Target: a minimum direct gap of 5.74 eV for C (diamond), with a tolerance of 0.01 eV. The setting to vary is the isotropic strain, and the calculations use r2SCAN in the unnamed plane-wave code. Only the settings 0, +0.5, +1, +1.5, +2, +2.5 and +3 % are available, so the search is limited to these values.

First setting: 0 %. Result: 5.90 eV. The value from the first run, made at the extreme setting, is too high. With only one direction left, we take +1 % next. The result is 5.81 eV. A straight line through the last two runs reaches the target at about +1.78 %. The nearest available setting is +2 %, which gives 5.73 eV. The result matches the target within the tolerance, so we stop here.

All runs so far are collected in the following table, in chronological order.

```
strain (%)  minimum direct gap (eV)
0                              5.90
1                              5.81
2                              5.73
```